At which strain along [100] under uniaxial stress does the uniaxial stress of Ti2NbN3 (Immm) come to -5.30 GPa, within 0.60 GPa? I tried to answer this with PBE calculations in VASP. The settings available to me were limited to -1.5, -0.75, +0.75 and +1.5 %.

My first run, at -0.75 %, gives -2.79 GPa.

So far the value was too high. It is well established that more stretching needs more tensile stress, so the next setting to try was -1.5 %, and it gave -5.69 GPa.

This falls within the tolerance, and I stopped there.